# A target ionisation energy among films that contain arsenic

Among 10 films that contain arsenic, I look for one with an ionisation energy of 5.231 eV, allowing 0.030 eV either way. Each candidate is calculated separately with PBE in VASP 6.6.1. The table shows the band gap of the candidates, taken from earlier calculations.

\begin{tabular}{lrrr}
\hline
candidate & crystal structure & film & band gap (eV) \\
\hline
Cd2AsCl(11-20) & P3m1 & 4.5 Å & 1.74 \\
Ga4InAs5(11-20) & R3m & 8.3 Å & 1.03 \\
In3AsP2(100) & I-4m2 & 8.5 Å & 1.01 \\
In5As3P2(11-20) & R3m & 4.3 Å & 1.65 \\
Ga3SbAsP(100) & Imm2 & 4.1 Å & 0.84 \\
AlGa2As3(100) & I-4m2 & 4.1 Å & 1.58 \\
Ga2In3As5(010) & Cm & 4.2 Å & 1.49 \\
GaIn2Sb2As(010) & Cm & 9.0 Å & 0.79 \\
In5As2P2N(11-20) & R3m & 8.3 Å & 0.72 \\
In5AsN4(100) & Imm2 & 3.7 Å & 1.20 \\
\hline
\end{tabular}

Earlier results on films that contain arsenic link a larger band gap to a higher ionisation energy in most cases, and I rely on that when picking candidates.

First I calculate In3AsP2(100), which gives 5.080 eV. Too low, so the next candidate should have a larger band gap. I pick In5AsN4(100), with 1.20 eV, which gives 5.225 eV. This crystal meets the requirement, so no further candidates need to be checked.